**Screening crystals of space group P-4m2 for a target estimated Vickers hardness**

Among 10 crystals of space group P-4m2, the one with an estimated Vickers hardness of 7.02 GPa, within 0.40 GPa, was sought by calculating one candidate after another with PBE in VASP 6.6.1. The table below lists the bulk modulus of each candidate, as known from earlier calculations.

| candidate | bulk modulus (GPa) |
|---|---|
| GaInP2 | 67 |
| SiGe3 | 67 |
| SnC3 | 197 |
| GaAlN2 | 182 |
| Al2AsP | 75 |
| AlBP2 | 110 |
| SiGe2Sn | 57 |
| GaInN2 | 142 |
| Al2GaInN4 | 168 |
| In2SbP | 46 |

Since earlier results for crystals of space group P-4m2 mostly pair a higher bulk modulus with a higher estimated Vickers hardness, candidates were chosen with this in mind. GaAlN2 is taken first, and its estimated Vickers hardness comes to 16.73 GPa. To bring the value down, the search moves to a lower bulk modulus and takes GaInP2 (67 GPa), which gives 5.89 GPa. A linear estimate based on the last two results suggests a bulk modulus of about 79 GPa. The nearest remaining candidate is Al2AsP, at 75 GPa, with a result of 6.55 GPa. As the result falls short of the target, AlBP2, with a higher bulk modulus of 110 GPa, is calculated next and gives 11.44 GPa. Taken together, the results so far and the rule guiding the search place the sought crystal at a bulk modulus between 75 GPa and 110 GPa. None of the untried candidates falls in that interval, so the search ends here without a match. The nearest result was that of Al2AsP, at 6.55 GPa.